This section determines the share of Ag replaced by Na at which the Poisson's ratio of AgCl (rock salt) reaches 0.395, within 0.009. The question is answered by calculations with PBEsol in VASP 6.6.1. The set of permitted settings comprises 0, 25, 50 and 100 % and nothing beyond these.

At 50 %, the first run produces a value of 0.356. This value is too low, and a single run does not indicate in which direction to proceed. A second run is therefore made at 100 %, giving 0.255. The last two runs, joined by a straight line, indicate the target at roughly 31 %. The closest setting that can be used is 25 %, where the result is 0.396. This agrees with the target within the tolerance, so no further calculation is required.

The following table summarizes all runs in the order in which they were performed.

```
share replaced (%),Poisson's ratio
50,0.356
100,0.255
25,0.396
```